We want to find the pressure at which ZnPbTeS (P4/mmm) has a density of 6.733 g/cm³, to within 0.010 g/cm³. The calculations use optB88-vdW in CP2K 2026.2. In this set of calculations, runs are possible at 0, 0.5, 1 and 1.5 GPa and nowhere in between.

A first run at 1.5 GPa comes out at 6.828 g/cm³. We are too high at the moment. Recall that pressure raises the density. Following that, we try 1 GPa next, which gives 6.761 g/cm³. The direction was right, but we are not there yet. At 0.5 GPa, further on, we get 6.692 g/cm³. There is no setting that meets the target. It lies between the results for 0.5 GPa and 1 GPa, and neither is close enough. We keep 1 GPa as the closest, with 6.761 g/cm³, and note that a linear interpolation gives about 0.80 GPa for 6.733 g/cm³.